## Determination of the share of Si replaced by Zr at which SiS2 (CdI2 type) attains a specified density

Calculations with r2SCAN+D3(BJ) in VASP 6.6.1 are carried out at several values of the share of Si replaced by Zr until the density of SiS2 (CdI2 type) lies within 0.05 g/cm³ of 3.54 g/cm³. Runs can be performed only at 0, 25, 50, 75 and 100 %.

At 25 %, the starting point, the result is 3.10 g/cm³.

Since the result is too low and its trend with the setting is not yet known, a further run follows at 75 %, with 3.57 g/cm³.

The result meets the target within the tolerance, and the search stops here, after two runs.